Which of these 11 crystals of space group R-3m has a shear modulus of 70.67 GPa, within 3.00 GPa? We calculate the shear modulus with MACE-MPA-0 in MACE 0.3.16, one candidate at a time.

From earlier calculations we already know the mean nearest-neighbour distance of every candidate. These values are collected in the following table.

| candidate | mean nearest-neighbour distance (Å) |
|---|---|
| Hf3W2N5 | 2.22 |
| RbBiSe2 | 3.12 |
| Zr5C2O3 | 2.30 |
| In4CoAu | 2.68 |
| Mg2Ga3InO8 | 2.02 |
| Pt3Ru2 | 2.69 |
| Zr2Hf2SnS10 | 2.59 |
| Y4Hf3SnO14 | 2.13 |
| Ta5Nb | 2.85 |
| Lu4MgZnPd2 | 2.99 |
| AlRe3 | 2.65 |

For crystals of space group R-3m, earlier results give a useful rule: the mean nearest-neighbour distance and the shear modulus mostly move in opposite directions, so a larger mean nearest-neighbour distance points to a lower shear modulus. We let this guide the search. Our first calculation is for Zr5C2O3, with a result of 85.57 GPa. Since we are above the target, we move to a larger mean nearest-neighbour distance. The candidate is AlRe3 (2.65 Å), and it gives 71.68 GPa. So this crystal fits the target within the tolerance, and we stop here.